Which of 12 crystals of space group I-42m has a maximum zone-centre phonon frequency without LO shift of 295 cm⁻¹, within 10 cm⁻¹? We calculate the maximum zone-centre phonon frequency without LO shift with PET-OMat-S in UPET, one candidate at a time. Earlier calculations give the bulk modulus of each candidate, as the following table lists.

```
candidate   bulk modulus (GPa)
Li3NbO4                   59.3
Mg2AlCuSe4                53.8
Re3P                     273.0
Al4As3P                   70.8
NaZn2AlTe4                33.6
NaGa2CuTe4                34.2
Mg2AlCuTe4                40.5
Cr3P                     221.7
MgAl2Se4                  36.0
Mg2AlCuS4                 65.5
CoCu2SiTe4                49.2
BeCd3O4                  113.0
```

Earlier results for crystals of space group I-42m show that those with a higher bulk modulus mostly have a higher maximum zone-centre phonon frequency without LO shift. This guides the choice of candidates.

For Mg2AlCuSe4, our first candidate, the calculation yields 337 cm⁻¹. Since the result exceeds the target, the next candidate has a lower bulk modulus. We take NaZn2AlTe4 (33.6 GPa) and find 301 cm⁻¹. The result meets the target of 295 cm⁻¹, so this crystal is the one sought.